We want the strain along [110] under uniaxial stress at which NaCuSe (P4/nmm) has a volume per atom of 18.344 Å³, with a tolerance of 0.010 Å³. Each run is a PBEsol calculation in VASP. Only the following settings can be used in a run: -2.4, -1.2, 0, +1.2 and +2.4 %.

Run 1 is at 0 % and gives 18.410 Å³. At this point the result is too high. It is known that stretching a crystal usually gives it more volume. Applying this, the next setting is -2.4 %, and the run gives 18.296 Å³.

A linear estimate from the last two runs puts the target near -1.4 %. We use the closest available setting, -1.2 %. It gives 18.349 Å³. The result meets the target of 18.344 Å³ within the tolerance. The search stops here.